This section determines the strain along [0001] under uniaxial stress at which Sc5GaN6 (P-6m2) attains a volume per atom of 12.945 Å³, within 0.010 Å³, using PBEsol calculations carried out in VASP 6.6.1. Calculations are available at -1.5, 0, +1.5 and +3 % and at no other settings.

The search opens with a run at 0 %, which gives 12.851 Å³. The value so far is too low. Since stretching a crystal usually gives it more volume, the next setting is +1.5 %, which gives 12.946 Å³. Here the result agrees with the target of 12.945 Å³ to within the tolerance, and the search closes after two runs.